The task is to find the thickness of a film with (110) faces that brings the electron affinity of Si2N2O (Cmc2_1) to 3.001 eV, within 0.008 eV. Calculations with PBEsol in Quantum ESPRESSO answer it. At present the workflow accepts just the settings 4.7, 9.4, 14.1 and 18.8 Å.

We start at 4.7 Å and get 3.447 eV. At the outermost setting the first run gives a value that is too high. The remaining candidates all lie on one side, and the next run, with 9.4 Å, gives 3.106 eV.

The change goes the right way but does not reach the target yet. A run further on, at 14.1 Å, gives 3.020 eV. The last step goes the right way but not far enough, so we continue to 18.8 Å. It gives 2.999 eV. This falls within the tolerance, which completes the search in four runs.